This entry determines, by calculations with PBE in the unnamed plane-wave code, the strain along [010] under uniaxial stress that brings the volume per atom of HfTi3O8 (Immm) to 11.14 Å³ within 0.01 Å³. Runs can be performed only at -0.75, 0, +0.75 and +1.5 %.

A first run at 0 % gives 11.20 Å³. It is known that stretching a crystal usually gives it more volume. With the current value too high, the appropriate next setting is therefore -0.75 %, giving 11.14 Å³. The result meets the target within the tolerance, and the search stops here, after two runs.